## Finding the pressure that gives NbAlO4 (P2_1/c) a target lattice parameter b

The question is at which pressure the lattice parameter b of NbAlO4 (P2_1/c) reaches 4.8539 Å, within 0.0040 Å. I answered it with PBEsol calculations in VASP. The only settings I can do runs at are 0, 3, 6 and 9 GPa.

I started at 0 GPa and got 4.8629 Å. So far the value is too high. We know that pressure usually shortens the lattice parameters, so the next setting I tried was 6 GPa. It gave 4.8237 Å.

Because 0 GPa and 6 GPa enclose the target, I went to 3 GPa, which lies between them. The result is 4.8428 Å. Between the neighbouring settings 0 GPa and 3 GPa, the result crosses 4.8539 Å, yet both miss the tolerance. The best I have is 0 GPa, at 4.8629 Å. If you draw a straight line between the two, it reaches 4.8539 Å at about 1.3 GPa.